Tuning the mean nearest-neighbour distance of TiRe (CsCl type) by share of Re replaced by Fe

Using UPET 0.3.1 and PET-OMAD-S, a series of runs was performed on TiRe (CsCl type) to locate the share of Re replaced by Fe at which its mean nearest-neighbour distance equals 2.52 Å within 0.01 Å. The setting may take the values 0, 25, 50, 75 and 100 % and no others.

The value obtained at 25 %, the starting point, is 2.64 Å. The result lies too high, and one run alone does not indicate the direction of change. A second calculation at 50 % yields 2.61 Å. Since the last change was in the correct direction but insufficient, 75 % is tried next and yields 2.57 Å. The previous step approached the target without reaching it. A run further along, at 100 %, gives 2.53 Å. This result is close enough to the target, within the stated tolerance, and the search ends at this point.